Selecting crystals that contain magnesium by minimum direct gap

Among 11 crystals that contain magnesium, one with a minimum direct gap of 2.902 eV within 0.100 eV is sought. WC calculations in SIESTA treat one candidate at a time. Before these calculations, all structures had been relaxed with r2SCAN. Candidates listed with their known mean atomic mass:

```
candidate,structure,mean atomic mass (u)
LaMgPO,R-3m,52.5
Mg2Hg2Te3S,Pmm2,108.1
MgTiO3,P4mm,24.0
MgTi2O5,Cmcm,25.0
Mg2Cd6Se5S3,Cm,75.9
Mg3As2,Pn-3m,44.6
SrMg2P2,P-3m1,39.6
Mg2VInO6,Cc,31.0
Mg2Zn2Te3S,Pmm2,74.3
Ba3MgNb2O9,P-3m1,51.1
MgZnO2,I4_1/amd,30.4
```

Earlier results for crystals that contain magnesium show that those with a higher mean atomic mass mostly have a smaller minimum direct gap. This trend guides the choice of candidates, and it applies only to crystals that contain magnesium.

1. Mg2Zn2Te3S comes first and gives 1.273 eV.
2. The result falls short of the target. Next is Mg2VInO6, whose mean atomic mass is lower at 31.0 u, and it gives 2.195 eV.
3. The next candidate, MgTiO3, has a lower mean atomic mass of 24.0 u and gives 3.132 eV.
4. Drawing a straight line through the last two results gives a mean atomic mass near 25.7 u. MgTi2O5, with 25.0 u, is the closest left and gives 2.853 eV.

This matches the target of 2.902 eV within the tolerance, so the crystal is the one looked for.